The aim is to set the strain along [0001] under uniaxial stress so that TaVN2 (P3m1) reaches a volume per atom of 11.536 Å³, to within 0.010 Å³. Calculations with PET-OMat-S in UPET 0.3.1 are used for this. Only a fixed set of settings is allowed: -3, -2, -1 and 0 %.

A first calculation at −2 % gives 11.404 Å³. The result so far is too low. Physics gives a guide here: stretching a crystal usually gives it more volume. Following it, we choose 0 % and obtain 11.537 Å³. That is close enough to 11.536 Å³. The search stops after two runs.